Which of 12 crystals of space group I-42m reaches a longitudinal speed of sound of 9.5 km/s, within 0.2 km/s? PET-OMat-S calculations in UPET test one candidate at a time.

Earlier calculations already provide the mean nearest-neighbour distances of the candidates, shown here:

```
candidate    mean nearest-neighbour distance (Å)
B4AsP3                                    1.9806
Zn2InCuS4                                 2.3540
Ga3InSb4                                  2.7177
Al3Co4SiGe4                               2.4093
In4SbAsP2                                 2.6444
Al2GaBN4                                  1.7349
Mg2GaAgSe4                                2.5142
BeAl2SiN4                                 1.8061
CaBe3O4                                   1.7527
MgGa2Se4                                  2.4836
AlCd2AgS4                                 2.3895
Zn2AlAgS4                                 2.3328
```

Earlier results for crystals of space group I-42m show that a larger mean nearest-neighbour distance mostly goes with a lower longitudinal speed of sound, which guides the choice.

1. Starting with AlCd2AgS4, the calculated longitudinal speed of sound is 4.4 km/s.
2. Since the result falls short of the target, the next candidate is chosen with a smaller mean nearest-neighbour distance. This is Al2GaBN4, with a mean nearest-neighbour distance of 1.7349 Å, and its calculation yields 9.9 km/s.
3. The linear estimate from the last two results is a mean nearest-neighbour distance of about 1.7825 Å. The closest remaining candidate is BeAl2SiN4, at 1.8061 Å: 11.1 km/s.
4. The result for BeAl2SiN4 moved away from the target, against the rule of thumb, so mean nearest-neighbour distance is not all that counts. The search goes on. To come down, the next choice is B4AsP3, whose mean nearest-neighbour distance of 1.9806 Å is larger. It gives 9.6 km/s.

The result meets the target of 9.5 km/s, which ends the search with this crystal.